Thickness of a film with (001) faces as a handle on the band gap of MgO (rock salt)

At which thickness of a film with (001) faces does the band gap of MgO (rock salt) come to 3.303 eV, within 0.020 eV? Calculations with PBE in Quantum ESPRESSO answer this. Runs can only be set up at the following settings: 4.3, 8.5, 12.8 and 17 Å.

The first run, at 8.5 Å, gives 3.504 eV. With the result above the target and only one run done, the direction is unclear. A run at 17 Å gives 3.613 eV. The direction has to be reversed, so the next run is at 4.3 Å, which yields 3.291 eV. The target of 3.303 eV is now met within the tolerance, and the search is complete.